### Progress report: searching crystals that contain calcium for a chosen effective hole mass

Using PBEsol in VASP 6.6.1, we calculate the effective hole mass of 10 crystals that contain calcium one at a time until we find one at 0.51 mₑ, within 0.07 mₑ.

For each candidate, the minimum direct gap is known from previous calculations, as listed below.

```
candidate           minimum direct gap (eV)
Ca2SbI (R-3m)                           1.4
CaAlBiO (P6_3mc)                        0.7
BaCaMg4P4 (P2/m)                        1.2
Ca2ZrO4 (I4/mmm)                        3.3
Ba2Ca2BiAsS (I4mm)                      0.4
Ca3Li3SbAsP (P-6)                       1.0
CaMgSi2O6 (C2/c)                        5.0
CaZr2PbO6 (Cmmm)                        3.0
CaCdSi2O6 (C2/c)                        3.8
CaTiO3 (R3m)                            2.9
```

Earlier results for crystals that contain calcium show that those with a larger minimum direct gap mostly have a larger effective hole mass. We use this to guide the choice of candidates. The search begins with BaCaMg4P4, with an effective hole mass of 0.34 mₑ. The result is below the target, which points to a crystal with a larger minimum direct gap. Next is Ca2SbI (1.4 eV), giving 0.45 mₑ. The result lies close enough to 0.51 mₑ, which makes this crystal the one we wanted. The search ended after two runs.